Matching a wanted Debye temperature within crystals of space group P3m1 that contain platinum

This section looks for a Debye temperature of 333.7 K, within 6.0 K, among 10 crystals of space group P3m1 that contain platinum. We compute the Debye temperature of each candidate separately, with MACE-MPA-0 in MACE. For each candidate, the volume per atom is known from earlier work. The table collects these results.

| candidate | volume per atom (Å³) |
|---|---|
| Ta4PtSnC4 | 15.68 |
| NiPdPt | 14.24 |
| CoCuPt | 13.25 |
| Pd5Pt3Si4 | 15.38 |
| Pt3Ir5Si4 | 15.00 |
| PdPtBiSb | 22.39 |
| PtSi5SnC5 | 12.55 |
| CoCu3Pt2 | 13.40 |
| Co4PtRu2Si2Ge2 | 13.33 |
| Ni6Pt2Si3Ge | 12.39 |

For crystals of space group P3m1 that contain platinum, a larger volume per atom mostly goes with a lower Debye temperature. The search uses this trend to pick candidates.

We start with CoCu3Pt2. The calculated Debye temperature is 324.7 K. This is too low. So a crystal with a smaller volume per atom is next: CoCuPt, with a volume per atom of 13.25 Å³. It gives 331.7 K. This crystal meets the target of 333.7 K. No more candidates need testing.